To find the biaxial strain in the (001) plane giving PbF4 (I4/mmm) a mean nearest-neighbour distance of 2.0710 Å (tolerance 0.0006 Å), a series of rev-vdW-DF2 calculations was carried out in VASP. Calculations are available only at 0, +0.5, +1 and +1.5 %.

Starting at 0 %, the result is 2.0671 Å.

At this stage the result is too low. It is known that stretching a crystal usually moves its atoms apart, so the search moved to +0.5 %, which gave 2.0708 Å. The result is within the tolerance, and no further runs are needed.